## Volume per atom of Ni5AuSn6 (R-3) as a function of pressure

Calculations in the unnamed code with PBEsol are used here. They should find the pressure at which Ni5AuSn6 (R-3) reaches a volume per atom of 16.7 Å³, within 0.1 Å³. Each run must use one of the listed settings. These are 0, 4, 8 and 12 GPa.

The first run, at 4 GPa, gives 17.1 Å³. Here the result is too high. It is known that pressure lowers the volume per atom. Following this, we try 12 GPa. It yields 16.3 Å³. By a straight line through the last two points, the target lies at about 8.0 GPa. The run at 8 GPa, the nearest setting, gives 16.7 Å³. That is close enough to 16.7 Å³. The search stops after three runs.

For reference, every run is listed below in sequence.

| pressure (GPa) | volume per atom (Å³) |
|---|---|
| 4 | 17.1 |
| 12 | 16.3 |
| 8 | 16.7 |